Using PBEsol in the unnamed plane-wave code, runs at several settings of biaxial strain in its plane are made until the maximum zone-centre phonon frequency without LO shift of Sc2TeSe2 (single layer) lies within 1 cm⁻¹ of 275 cm⁻¹. Runs can be done only at 0, +1.2, +2.4 and +3.6 %.

At +3.6 %, the first run gives 250 cm⁻¹. Result of the first run: too low, at an extreme setting. That leaves the settings on one side only. Next: +2.4 %, which gives 259 cm⁻¹.

Next comes 0 %, the available setting nearest to +0.3 %, where a straight line through the last two runs reaches the target. It gives 276 cm⁻¹. Here the result meets the target of 275 cm⁻¹ within the tolerance, and the search is finished.